Finding the biaxial strain in the (0001) plane that gives Nb2N (P-31m) a target strain normal to the plane

Using PBEsol in the unnamed plane-wave code, we looked for the biaxial strain in the (0001) plane at which the strain normal to the plane of Nb2N (P-31m) equals 2.10 % to within 0.20 %. The calculations can only be carried out at -2.4, -1.2, +1.2 and +2.4 %, so the answer has to come from among these settings.

The search begins at -1.2 %, where the value is 0.97 %. Our current value is too low. Physics points the way here: a crystal that is stretched in a plane usually gets thinner across it. Following that, we moved to -2.4 % and obtained 2.10 %. The run at -2.4 % gives 2.10 %, which meets the target of 2.10 %. In total, two runs were needed.